Target: an effective electron mass of 2.570 mₑ ± 0.040 mₑ for AlFeBi2O6 (R3). The setting varied is strain along [0001] under uniaxial stress, and each run is an LDA+U calculation in VASP. Before these calculations, all geometries had been optimised using PBE. The available settings are limited to 0, +1, +2 and +3 %.

Starting at 0 %, the value obtained is 2.356 mₑ. An undershoot at the very first run, which used the outermost setting, leaves a single direction open. Moving one step in that direction, to +1 %, gives 2.590 mₑ. This meets the target within the tolerance, and the search finished after two runs.